Calculations with LDA, performed in CP2K, were used to establish at which strain along [001] under uniaxial stress the density of GaB5As6 (Pmm2) came to 5.52 g/cm³ within a tolerance of 0.01 g/cm³. Runs were possible only at the following settings: -3, -2, -1 and 0 %.

The first run, at 0 %, gave 5.46 g/cm³. The current value was too low, and because stretching a crystal usually lowers its density, the search turned to the side this implied. At −1 % the result was 5.49 g/cm³. The last two results, joined by a straight line, pointed to roughly −2.0 %. Since −2 % was the nearest available setting, the run was made there, giving 5.52 g/cm³. As this was within the tolerance, the search stopped at that point.